**Searching crystals that contain zinc for a wanted minimum direct gap**

The task is to find a crystal among 14 crystals that contain zinc whose minimum direct gap is 1.577 eV. A deviation of 0.100 eV is allowed. We calculate one candidate after another with HSE06 in VASP. Structure relaxation was done separately, with r2SCAN.

The following table gives the known mean atomic mass of every candidate.

```
candidate              mean atomic mass (u)
ZnS (rock salt)                        48.7
Zn2Cd2TeS3 (P3m1)                      72.4
ZnGa4CdO8 (F-43m)                      41.8
Mg2ZnN2 (P-3m1)                        28.4
Zn3CdSe2S2 (R3m)                       66.3
ZnCd3Te3Se (R3m)                      108.0
MgZn2Se3 (P-3m1)                       65.3
InGaZnO4 (Imma)                        44.8
ZnAlNO (Pmc2_1)                        30.6
LiZnSb (half-Heusler)                  64.7
Zn3CdTe2Se2 (Pm)                       90.2
ZnHgSe2 (Cm)                          106.0
Zn2HgS3 (R3m)                          71.3
ZnAu2GeTe2Se2 (P1)                    118.1
```

The choice is guided by earlier results for crystals that contain zinc. In those, the mean atomic mass and the minimum direct gap mostly move in opposite directions. A higher mean atomic mass therefore points to a smaller minimum direct gap. We start with ZnAlNO. The result is 3.874 eV. We are above the target. Next is Zn3CdTe2Se2, with a higher mean atomic mass of 90.2 u. Its result is 1.568 eV. This is the crystal we were looking for. The search stops here.